### Strain along [010] under uniaxial stress needed for a target transverse strain in Sc4AlInN6 (C2/m)

Goal: find the strain along [010] under uniaxial stress at which Sc4AlInN6 (C2/m) has a transverse strain of 0.122 %, within 0.020 %. We use PET-OMAD-S calculations in UPET 0.3.1. Values are available at -1, -0.5, +0.5 and +1 %. Other settings have no entries.

The first run, at −1 %, gives 0.213 %.

So far the result is too high. We know that a crystal that is stretched in one direction usually shrinks across it. This points to +0.5 %, which gives −0.105 %.

A straight line through the last two runs reaches the target at about −0.57 %. The nearest available setting is −0.5 %. It gives 0.110 %.

The result is within the tolerance, so no further run is needed.

The table below lists all runs described above, in the order they were made.

```
strain (%)  transverse strain (%)
−1                          0.213
0.5                        −0.105
−0.5                        0.110
```